The share of Si replaced by Al needed for a chosen distance to the site's neighbours in NiRuSi2 (Pmn2_1)

Target: a distance to the site's neighbours of 2.4548 Å for NiRuSi2 (Pmn2_1), with a tolerance of 0.0030 Å. We vary the share of Si replaced by Al and calculate each case with r2SCAN in VASP 6.6.1. The settings we can actually compute are 0, 6.25, 12.5 and 25 %, and no others.

The first run, at 25 %, gives 2.5140 Å.

The first run used an end of the available range and gave a value above the target. Only settings on one side remain, so 12.5 % is run next. It gives 2.5060 Å.

Good direction, not there yet. Going further to 6.25 % gives 2.5032 Å.

We moved toward the target but not far enough. The next run, at 0 %, gives 2.4547 Å.

This is close enough to 2.4548 Å, within the tolerance. The search ends after four runs.